Aim of these runs: find the isotropic strain at which the energy above the undeformed crystal of BaZrO3 (cubic perovskite) comes to 10 meV/atom within 3 meV/atom. Method: PBEsol, program: the unnamed code. I can only run the calculations at +0.6, +1.2, +1.8, +2.4 and +3 %.

I start at +1.8 %, which gives 20 meV/atom.

The last result is too high, and the energy rises as the crystal is deformed further. I therefore chose +1.2 % as the next setting. Result: 9 meV/atom. That is inside the tolerance, and I need no further runs.